We seek the biaxial strain in the (11-20) plane for which the maximum zone-centre phonon frequency without LO shift of GaN (wurtzite) equals 691 cm⁻¹ within 4 cm⁻¹. The calculations are done with PBE+D3 using SIESTA. Only the settings -1.5, 0, +1.5 and +3 % were available for the runs.

Run one is at 0 %, with a result of 665 cm⁻¹. The value falls short of the target. A second run at +3 % is needed to find the direction. It yields 619 cm⁻¹. A straight line through the last two runs reaches the target at about -1.7 %. The nearest available setting is -1.5 %. It gives 693 cm⁻¹. This value meets the target of 691 cm⁻¹ within the tolerance. The search is complete.